**Matching a required substitution energy within a set of point defects in crystals that contain iodine**

Which of 12 point defects in crystals that contain iodine has a substitution energy of 1.45 eV, within 0.10 eV? Candidates were calculated one at a time using MACE-MPA-0+D3(BJ) in MACE 0.3.16. The change in volume per atom of each candidate was already known from earlier calculations and is listed below.

| candidate | crystal structure | defect | change in volume (%) |
|---|---|---|---|
| BiI | C2/m | Si-doped, cell of 24 atoms | -1.73 |
| Sb2SeSI2 | P2_1/m | Pb-doped, cell of 24 atoms | -0.07 |
| Rb2IBr | P4/mmm | Se-doped, cell of 32 atoms | 0.79 |
| MnPbI4 | R-3m | Cl-doped, cell of 24 atoms | -1.52 |
| TiIN | Pmmn | Se-doped, cell of 24 atoms | -1.39 |
| Cs3RbI2Br2 | R-3m | Te-doped, cell of 32 atoms | 0.75 |
| ZrTiI2N2 | Pmm2 | Se-doped, cell of 24 atoms | -0.78 |
| CdI2 | P6_3mc | Se-doped, cell of 24 atoms | -0.63 |
| BiSI | Pnma | Te-doped, cell of 24 atoms | -0.78 |
| CdHgI2Br2 | P-4m2 | S-doped, cell of 24 atoms | -0.61 |
| SbSI | Pnma | As-doped, cell of 24 atoms | 0.78 |
| Cs2SnI5Br | I4mm | Nb-doped, cell of 36 atoms | -1.07 |

The candidates were ordered using a trend found in earlier results for point defects in crystals that contain iodine: those with a larger change in volume per atom mostly had a higher substitution energy.

Se-doped TiIN was calculated first. Its substitution energy came out at 0.89 eV. Since the value fell short of the target, Te-doped BiSI was chosen for its larger change in volume per atom of -0.78 %. The result was 1.50 eV. The requirement was met, and no further crystals were examined.